# Finding the biaxial strain in its plane at which MnBi2Te4 (single layer) reaches a target band gap

The goal is a band gap of 0.581 eV for MnBi2Te4 (single layer), within 0.008 eV, by adjusting the biaxial strain in its plane. The runs below were done with PBEsol in VASP 6.6.1. The set of settings is fixed at -0.8, 0, +0.8 and +1.6 %, and runs outside that set are not possible.

A first run at 0 % comes out at 0.523 eV. The value is below the target. With only one point the direction is unknown, so I tried +1.6 % next, which gives 0.628 eV.

A linear estimate based on the last two runs suggests +0.88 %. The closest setting is +0.8 %, and the calculation there gives 0.580 eV. This result is close enough to 0.581 eV, and the search ends after three runs.

The full list of runs, in the order they were carried out, is below.

| strain (%) | band gap (eV) |
|---|---|
| 0 | 0.523 |
| 1.6 | 0.628 |
| 0.8 | 0.580 |